Search among crystals that contain germanium for a specified effective hole mass

An effective hole mass of 0.560 mₑ, within 0.009 mₑ, was sought among 8 crystals that contain germanium by calculating one candidate at a time with SCAN in VASP 6.6.1. Before the present calculations, all structures had been relaxed using rev-vdW-DF2.

The following table gives the band gap of the candidates, taken from earlier calculations.

```
candidate   structure  band gap (eV)
GeSnSe2        Pmc2_1           0.81
GeSnSe2        Cmc2_1           0.33
GeSnO2         Cmc2_1           1.76
GeSnS2         Pmc2_1           1.08
ScGe2SbSe5       P3m1           0.69
GaGe2BiS5        P3m1           0.42
GeSnO2         Pmc2_1           0.86
GeSnO2         P2_1/m           1.38
```

For crystals that contain germanium, earlier results indicate that the effective hole mass is mostly larger where the band gap is larger. This was taken into account when the candidates were chosen.

For GeSnSe2 (Cmc2_1), the first candidate, the calculation gave 0.299 mₑ. As the value fell short of the target, GeSnO2 (Pmc2_1), whose band gap is larger at 0.86 eV, was calculated next and gave 0.553 mₑ. This crystal was therefore identified as the one sought, after two runs.